# Searching among crystals that contain tellurium for a chosen density

The target is a density of 7.32 g/cm³, with a tolerance of 0.05 g/cm³, and the candidates are 8 crystals that contain tellurium. Their density is calculated one by one with MACE-MPA-0 in MACE. The following table gives the mean atomic mass of each candidate, which is known beforehand.

```
candidate	structure	mean atomic mass (u)
AgInTe2	R3m	119.5
CuHgTeS	P-4m2	105.9
Cd2TeS	R-3m	96.1
TbTe	rock salt	143.3
HgTe4S	Pmmn	123.8
PtSn3Te8	P-3m1	131.0
ZnPb2TeSe2	Immm	127.6
GaTe	CsCl type	98.7
```

Among crystals that contain tellurium, earlier results show that those with a higher mean atomic mass mostly also have a higher density. This trend guided the choice of candidates.

1. For CuHgTeS, the first candidate, the density is 6.75 g/cm³.
2. Since the result lies below the target, the next candidate should have a higher mean atomic mass. This is AgInTe2, with 119.5 u, and its calculation gives 5.64 g/cm³.
3. With AgInTe2, the result moved in the direction opposite to the one suggested by the mean atomic mass. The rule of thumb is thus only approximate, and the search proceeds. Since the result lies below the target, the next candidate should have a higher mean atomic mass. This is TbTe, with 143.3 u, and its calculation gives 8.07 g/cm³.
4. The last two results define a straight line that reaches the target at a mean atomic mass of about 136.0 u. Of the candidates not yet calculated, PtSn3Te8 (131.0 u) is closest, and its result is 7.30 g/cm³.

With this result the search is complete: this crystal is the one that was looked for, and it took four runs to find it.